Selecting a crystal from films with (110) faces by its ionisation energy

Here 11 films with (110) faces are screened for an ionisation energy of 9.317 eV, within 0.200 eV. The ionisation energy of each candidate is computed separately with HSE06@PBE in GPAW. Structural relaxation preceded these calculations and was done with PBE. The band gap of each candidate is known from earlier calculations. The following table lists these values.

| candidate | crystal structure | film | band gap (eV) |
|---|---|---|---|
| BaO(110) | rock salt | 9.9 Å | 2.646 |
| In2Ge2O7(110) | C2/m | 15.9 Å | 3.130 |
| Ga2InP3(110) | Cmc2_1 | 11.7 Å | 2.184 |
| Na2Te(110) | antifluorite | 10.4 Å | 2.796 |
| NaAlAsI(110) | Fmmm | 8.8 Å | 1.257 |
| Al2Ga2PN3(110) | Fmm2 | 11.9 Å | 1.721 |
| SnPb2S3(110) | I4/mmm | 11.9 Å | 1.650 |
| HfGeTe4(110) | Cmc2_1 | 3.8 Å | 2.000 |
| TaAlO4(110) | I4_1md | 9.2 Å | 4.975 |
| GaSb(110) | – | 11 Å, Sb at the surface | 0.937 |
| ZnTe(110) | – | 9 Å, Te at the surface | 2.526 |

For films with (110) faces, earlier results link band gap and ionisation energy. Those with a larger band gap mostly have a higher ionisation energy. This relation guides the choice.

The first calculation is for GaSb(110). It yields an ionisation energy of 4.765 eV. Since the result is too low, In2Ge2O7(110) is chosen next for its larger band gap of 3.130 eV. It yields 8.793 eV. A result that is too low calls for a larger band gap. The candidate TaAlO4(110) has 4.975 eV. It yields 9.201 eV. This value is within the tolerance. The search thus ends after three runs with this crystal.